Runs with PBEsol in VASP are to find the biaxial strain in the (010) plane at which the mean nearest-neighbour distance of Cd2As3I (C2/c) is 2.5995 Å, within 0.0010 Å. Choice of setting is restricted to -1, 0, +1 and +2 %.

Start at -1 %, giving 2.5873 Å. So far the value is too low. It is known that stretching a crystal usually moves its atoms apart, so the next run uses 0 % and gives 2.5921 Å. The last two points, joined by a straight line, give about +1.5 %. Closest available is +2 %, giving 2.6034 Å. By a linear estimate the target lies at about +1.3 %. Next run at +1 %, the nearest setting: 2.5974 Å. Between +1 % and +2 % the result crosses the target of 2.5995 Å, but both miss the tolerance, and there is no setting between them. Best result: 2.5974 Å, for +1 %. A straight line between the two reaches the target near +1.3 %.